Finding the biaxial strain in the (0001) plane at which InFe2O4 (R-3m) reaches a target in-plane stress

Target: an in-plane stress of 3.458 GPa for InFe2O4 (R-3m), within 0.800 GPa. Setting to vary: biaxial strain in the (0001) plane. Each value is calculated with PET-OMat-S in UPET. Runs are possible only at -3, -1.5, +1.5 and +3 %.

At +3 %, the first run gives 7.024 GPa. So far the value is too high. Physics helps here: more stretching needs more tensile stress. The next run therefore uses −1.5 % and gives −3.997 GPa. Draw a straight line through the last two points. It hits the target near +1.5 %. The next run is at +1.5 % and gives 3.682 GPa. This is within the tolerance. The search ends after three runs.